### Tuning the volume per atom of Al3Ga2Sb4P (R3m) through the biaxial strain in the (0001) plane

The aim of this part of the work was to locate the biaxial strain in the (0001) plane for which the volume per atom of Al3Ga2Sb4P (R3m) equals 28.49 Å³ within a tolerance of 0.06 Å³. The calculations were carried out with PET-OMat-S in UPET. Since runs are possible only at -1, 0, +1 and +2 %, the answer is restricted to these values.

The search started from -1 %, which gives a value of 27.67 Å³. It is known that stretching a crystal usually gives it more volume. As the current result was too low, this pointed to +1 % as the next setting, and the run there gave 28.53 Å³.

This value lies within the tolerance, so the search was complete after two runs. An interpolation between the calculated points places the exact value of 28.49 Å³ at approximately +0.91 %.